**A search among crystals of three elements for a chosen minimum optical phonon frequency**

To find a crystal among 14 crystals of three elements with a minimum optical phonon frequency of 141.87 cm⁻¹, within 5.00 cm⁻¹, the candidates were calculated one by one with r2SCAN, using the unnamed code. The bulk modulus of each candidate was already known from earlier calculations and is listed below.

<table>
<tr><th>candidate</th><th>structure</th><th>bulk modulus (GPa)</th></tr>
<tr><td>InAlSb2</td><td>P3m1</td><td>49.16</td></tr>
<tr><td>Ta2CuIr</td><td>I4/mmm</td><td>240.27</td></tr>
<tr><td>Ga2InN3</td><td>Imm2</td><td>174.52</td></tr>
<tr><td>Si3SnC4</td><td>P-43m</td><td>200.92</td></tr>
<tr><td>TaNbSb2</td><td>Imm2</td><td>138.62</td></tr>
<tr><td>TiMoGe2</td><td>P4mm</td><td>161.07</td></tr>
<tr><td>Al3InO6</td><td>R-3</td><td>194.39</td></tr>
<tr><td>MoSiC2</td><td>P6_3mc</td><td>223.65</td></tr>
<tr><td>FeRuSe4</td><td>P2/m</td><td>131.47</td></tr>
<tr><td>VMoC</td><td>I-4m2</td><td>218.65</td></tr>
<tr><td>Al6AsN5</td><td>P31m</td><td>174.00</td></tr>
<tr><td>GaBP2</td><td>P3m1</td><td>113.04</td></tr>
<tr><td>BaAlGa</td><td>P-6m2</td><td>39.99</td></tr>
<tr><td>AlCuAg2</td><td>P3m1</td><td>113.12</td></tr>
</table>

Among crystals of three elements, earlier results had shown that a higher bulk modulus was mostly accompanied by a higher minimum optical phonon frequency. I used this to choose the next candidate.

The first candidate was TaNbSb2, whose minimum optical phonon frequency came out as 102.23 cm⁻¹.

The value fell short of the target, and Al3InO6, whose bulk modulus of 194.39 GPa was higher, was calculated next. It gave 131.89 cm⁻¹.

The last two results, joined by a straight line, pointed to a bulk modulus of about 213.16 GPa. The nearest remaining candidate, VMoC with 218.65 GPa, gave 141.91 cm⁻¹.

The search therefore ended with this crystal, which came within the tolerance of the target.